Among 15 crystals that contain tin, one with a band gap of 3.7 eV within 0.1 eV is sought. Candidates are calculated one after another using r2SCAN in VASP.

The table below lists the candidates together with their known mean atomic mass.

```
candidate     structure  mean atomic mass (u)
CuAu5Sn6          P-3m1                   147
ZnSnO2             Pmmn                    54
GeSn4C3           P-43m                    73
SnO2             C222_1                    50
Be2GeSnP4           I-4                    42
V2Ge2SnC          I-4m2                    63
SrTi2SnO6          Amm2                    40
Al2Ga2SnO8         C2/m                    34
Ge4SnC            I-4m2                    70
La3AgSnS7          P6_3                    72
Zn4SiGeSn2N8         P1                    44
SrCaSn2O6          Imm2                    46
La2Cu2SnPb        P-6m2                   122
MgGe2SnAs4           Cm                    73
ZrSnPb2O6          Pmm2                    72
```

Among crystals that contain tin, a higher mean atomic mass has in earlier results mostly gone together with a smaller band gap, and the selection follows this relation.

Ge4SnC is taken first and gives 0.0 eV. A result below the target calls for a crystal with a lower mean atomic mass. The next candidate, SrTi2SnO6 (40 u), gives 1.9 eV. This is too low, so a crystal with a lower mean atomic mass is taken next: Al2Ga2SnO8, whose mean atomic mass is 34 u. It gives 3.7 eV. The result matches the target of 3.7 eV within the tolerance, so this is the crystal that was looked for.